Can one of 12 crystals with the cubic perovskite structure reach a density of states near the Fermi level of 0.480 states/eV per atom? A match within 0.009 states/eV per atom counts. We test candidates one after another with LDA, run in Quantum ESPRESSO. The volume per atom of every candidate is already known from earlier calculations. Here they are.

| candidate | volume per atom (Å³) |
|---|---|
| KNbS3 | 21.72 |
| SrFeO3 | 10.52 |
| BaNbO3 | 13.28 |
| LaCuO3 | 10.84 |
| TaPbO3 | 12.89 |
| NbPbO3 | 12.88 |
| CaFeO3 | 9.89 |
| BaTaO3 | 13.26 |
| YCuO3 | 10.10 |
| KNbSe3 | 25.06 |
| RbAgF3 | 15.47 |
| LiPbH3 | 10.05 |

Among crystals with the cubic perovskite structure, a larger volume per atom mostly goes with a higher density of states near the Fermi level, according to earlier results. The search uses this to pick the next candidate.

The first candidate is CaFeO3. Its density of states near the Fermi level comes out at 0.243 states/eV per atom. To bring the value up, we need a larger volume per atom. KNbSe3 has 25.06 Å³ and gives 0.478 states/eV per atom. The result is within the tolerance of the target value. This crystal is the answer.